For WGePbO6 (P2), the pressure is sought at which the density comes to 5.563 g/cm³, with a tolerance of 0.050 g/cm³. Each run uses PBEsol as implemented in VASP. The available runs are restricted to the settings 0, 0.5, 1 and 2 GPa.

At 0 GPa, the first run yields 4.989 g/cm³. The last value was too low. Because pressure raises the density, the search continued at 0.5 GPa, where the value is 5.326 g/cm³. A linear estimate from the last two runs places the target near 0.85 GPa. The closest setting available, 1 GPa, yields 5.576 g/cm³. This meets the target within the tolerance, and the search is concluded.